# K5ICl4 (R-3m): setting the volume per atom through the choice of pressure

Which pressure brings the volume per atom of K5ICl4 (R-3m) to 30.71 Å³, within 0.20 Å³? Calculations with PBEsol in Quantum ESPRESSO can answer this. Please keep in mind that only 0, 1, 2 and 4 GPa can be computed. Intermediate settings are not accessible.

At 2 GPa, the calculation gives 29.53 Å³. At this point the result is too low. It is known that pressure lowers the volume per atom, so the search moves to 0 GPa. This gives 32.34 Å³. Drawing a straight line through the two most recent points puts the target near 1.2 GPa, so the next run is at 1 GPa, the closest setting available, and it yields 30.76 Å³. This lies within the tolerance, so the search ends here.